Suppose we need the mean nearest-neighbour distance of Sn2SeS3 (P3m1) to be 2.628 Å, to within 0.002 Å. At which biaxial strain in the (0001) plane does that happen? Calculations with r2SCAN+D3(BJ) in VASP can tell us. You cannot pick any value you like here. Runs are possible at 0, +1, +2 and +3 %, and at no other settings.

Our first try is at +1 %, and it gives 2.608 Å.

So far the value is too low. Since stretching a crystal usually moves its atoms apart, the next setting should lie on the side this points to, so we try +3 %. It gives 2.629 Å.

Since this lies within the tolerance, no further runs are needed.

For a finer answer, interpolation between the runs puts exactly 2.628 Å at roughly +2.90 %.